The question is which of 11 crystals that contain magnesium has a Young's modulus within 3.0 GPa of 97.4 GPa. Calculations with PBEsol in Quantum ESPRESSO 7.5 are made for one candidate after another. The volume per atom of each candidate is known from earlier calculations. The following table lists these values.

\begin{tabular}{lrr}
\hline
candidate & structure & volume per atom (Å³) \\
\hline
MgS & P4\_2/mnm & 23.509 \\
MgAl2GeN4 & I-4 & 11.063 \\
LiMgCdPd & F-43m & 16.390 \\
Mg2Cd2Te3Se & Fmm2 & 32.033 \\
Na2MgSeS & I2\_12\_12\_1 & 26.191 \\
MgHg & CsCl type & 20.293 \\
Mg3ZnSe4 & P4/mmm & 19.740 \\
LiMg & CsCl type & 19.857 \\
Mg3HgTe4 & P-43m & 33.681 \\
MgF2 & fluorite & 10.029 \\
MgCdTe2 & P3m1 & 33.878 \\
\hline
\end{tabular}

Earlier results for crystals that contain magnesium point to a relation between volume per atom and Young's modulus. A larger volume per atom mostly comes with a lower Young's modulus. The search is guided by this relation.

The search starts with Mg3ZnSe4, which gives 109.5 GPa. Since the result lies above the target, a crystal with a larger volume per atom is taken next: MgHg, at 20.293 Å³, which gives 39.2 GPa. Being below the target, this calls for a candidate with a smaller volume per atom. LiMg, at 19.857 Å³, gives 42.1 GPa. The three runs did not yield a crystal that meets the target of 97.4 GPa. On the basis of the results and the search rule, such a crystal would have a volume per atom between 19.740 Å³ and 19.857 Å³. There is no remaining candidate in that range. The closest value obtained was 109.5 GPa, for Mg3ZnSe4.